**Finding the thickness of a film with (110) faces that sets the density of states near the Fermi level of HfTiSi2 (P2_1/m)**

The target is a density of states near the Fermi level of 0.65 states/eV per atom for HfTiSi2 (P2_1/m), within 0.01 states/eV per atom. The setting to vary is the thickness of a film with (110) faces. Each run uses PBE in VASP. The choice of setting is limited to 6, 9, 12 and 15.1 Å.

Start at 15.1 Å. The result is 0.58 states/eV per atom. The first value was too low, and it came from an end setting. Only one direction is open. The next run uses 9 Å and gives 0.73 states/eV per atom.

Between 9 Å and 15.1 Å the target is crossed. The next setting is 12 Å. It gives 0.65 states/eV per atom. The value lies within the tolerance, so we stop.

All runs described above are listed here in order.

```
thickness (Å)  DOS within 0.2 eV of the Fermi level (states/eV per atom)
15.1                                                                0.58
9                                                                   0.73
12                                                                  0.65
```